Matching a target effective electron mass within a set of single layers

The target is an effective electron mass of 0.65 mₑ ± 0.01 mₑ. Among 10 single layers, candidates are calculated one by one using rSCAN (GPAW).

Previously calculated minimum direct gaps for all candidates are as follows.

```
candidate  minimum direct gap (eV)
MgI2                         4.693
CdSnTe2                      1.518
CdI2                         3.099
PbI2                         3.213
CdSnSe2                      2.042
CdCl2                        4.637
CdSnS2                       2.377
CdF2                         4.563
CaI2                         4.872
CdBr2                        3.917
```

Earlier results for single layers show that a larger minimum direct gap mostly accompanies a larger effective electron mass. This trend guides the choice of candidates. The search starts with PbI2: 0.28 mₑ. The result is too low. Next is a crystal with a larger minimum direct gap: CaI2, with 4.872 eV. It gives 0.65 mₑ. With this result, the crystal matching the target of 0.65 mₑ is found.